Strain along [100] under uniaxial stress as a control on the volume per atom of MnFe2Ni5Pt4 (Pmmm)

We search for the strain along [100] under uniaxial stress that brings the volume per atom of MnFe2Ni5Pt4 (Pmmm) to 13.033 Å³ within 0.006 Å³, using SevenNet-l3i5 in SevenNet 0.13.0. Runs are available at -2, -1, 0, +1 and +2 % and at no other setting.

A first calculation at 0 % gives 12.970 Å³. It is known that stretching a crystal usually gives it more volume. As the present result is too low, the search continues with +1 % and finds 12.999 Å³. Drawing a straight line through the last two results places the target near +2.2 %. We take +2 %, the nearest setting we can use, and obtain 13.031 Å³. With this the search reaches 13.033 Å³ within the tolerance and stops.

The following table records all runs of this study in the sequence in which we perform them.

| strain (%) | volume per atom (Å³) |
|---|---|
| 0 | 12.970 |
| 1 | 12.999 |
| 2 | 13.031 |